We want to find, among 12 sulfur-doped crystals, one with a change in volume per atom of 1.212 % (within 0.200 %). Each candidate is calculated in turn using PBEsol in VASP 6.6.1. For each candidate we already have the distance to the site's neighbours from earlier calculations:

```
candidate	crystal structure	defect	mean distance to neighbours (Å)
AlGa3PN3	P3m1	S-doped, cell of 32 atoms	2.306
Hf2Ta2NbC5	C2/m	S-doped, cell of 30 atoms	2.455
Si2GeN4	Pm	S-doped, cell of 28 atoms	2.193
BaSrI2F2	P2_1/m	S-doped, cell of 24 atoms	3.059
Cd3TeSe2	P2_1	S-doped, cell of 24 atoms	2.559
AgI	I4/mmm	S-doped, −0.8% biaxial strain in the (001) plane, cell of 32 atoms	2.608
Ga2PN	P3m1	S-doped, cell of 32 atoms	2.399
In3SbP2	P3m1	S-doped, +2% biaxial strain in the (0001) plane, cell of 24 atoms	2.672
ScInN2	R-3m	S-doped, cell of 28 atoms	2.505
Ga3In3As4P2	Pm	S-doped, cell of 24 atoms	2.574
Al5GaP3N3	Cm	S-doped, cell of 36 atoms	2.382
Hg4Te3Se	P-43m	S-doped, cell of 32 atoms	2.598
```

Earlier results for sulfur-doped crystals suggest that a larger distance to the site's neighbours usually goes with a smaller change in volume per atom, and we use that to guide the choice.

The first candidate, S-doped Hg4Te3Se, gives -0.718 %. Since the result is too low, I moved to a crystal with a smaller distance to the site's neighbours, namely S-doped Ga2PN (2.399 Å), which gives 4.088 %. A linear estimate based on the last two results points to a distance to the site's neighbours of around 2.518 Å. I took S-doped ScInN2, whose distance to the site's neighbours of 2.505 Å is closest, and got 4.169 %. With S-doped ScInN2 the value went the wrong way, contrary to the expected trend. The distance to the site's neighbours clearly does not determine everything. Since the result is too high, I moved to a crystal with a larger distance to the site's neighbours, namely S-doped Ga3In3As4P2 (2.574 Å), which gives 1.308 %. This crystal matches the target within tolerance, which ends the search.